Search over pressure for a target minimum direct gap of Ge2SiN4 (Cc)

The question addressed is at which pressure the minimum direct gap of Ge2SiN4 (Cc) reaches 3.06 eV, within 0.03 eV. This is answered by PBE+D3(BJ) calculations in VASP 6.6.1. Prior to these calculations, all structures were relaxed with PBEsol. The runs are limited to 0, 4, 8 and 16 GPa, and no other settings can be calculated.

A first run was made at 0 GPa, giving 2.71 eV. The first run used an extreme setting and gave too low a value. The search can therefore proceed in one direction only, and 4 GPa is selected next. The result is 2.90 eV.

A straight line through the last two runs reaches the target at about 7.4 GPa. The nearest available setting, 8 GPa, was run next and gave 3.07 eV. The value is accepted, since it falls within the tolerance of the target. The search ends after three runs.